Finding the pressure that gives TiNi2RuSi8 (P2/m) a chosen lattice parameter b

This part searches for a value of the pressure that brings the lattice parameter b of TiNi2RuSi8 (P2/m) to 3.734 Å. Results within 0.002 Å count as a match. The method is PBEsol, and the program is VASP 6.6.1. Runs are possible only at the following settings: 0, 2, 4 and 6 GPa.

The first calculation is at 4 GPa. The result is 3.745 Å.

So far the result is too high. Since pressure usually shortens the lattice parameters, the next setting should be 6 GPa. The run with 6 GPa gives 3.734 Å. The result matches 3.734 Å within the tolerance. So the search stops after two runs.